## The effective electron mass of crystals that contain barium and the search for a specified value

Which of 11 crystals that contain barium has an effective electron mass of 0.19 mₑ, to within 0.02 mₑ? To answer this, candidates are calculated one after another with PBEsol in Quantum ESPRESSO 7.5. The table below lists the band gap of the candidates, taken from earlier calculations.

```
candidate                  band gap (eV)
BaSrSi2N4 (Cmc2_1)                 2.787
BaZrGa2O6 (R32)                    2.640
BaMgSO (R3m)                       2.518
BaMgZrHfO6 (Pmmm)                  2.032
BaSrHfTiO6 (I-4)                   2.615
Ba2SrAl3Si3H3 (R3)                 0.557
BaSnC2S2N2Cl2 (Pm)                 2.474
BaLiH3 (cubic perovskite)          2.070
Ba2SrTi3O9 (Cmmm)                  1.817
Ba3PbSe4 (Pm-3m)                   1.553
BaSe (CsCl type)                   1.098
```

The choice of candidates is guided by earlier results for crystals that contain barium, in which a larger band gap mostly accompanies a larger effective electron mass. BaSrSi2N4 is calculated first. Its effective electron mass is 0.43 mₑ. The value is above the target. A smaller band gap is therefore sought, and BaMgZrHfO6 (2.032 eV) is calculated next, giving 0.39 mₑ. This is too high, so a crystal with a smaller band gap is taken next. The choice is Ba3PbSe4, with a band gap of 1.553 eV, and it gives 0.19 mₑ. It is thus the crystal that was sought, and the search ends here.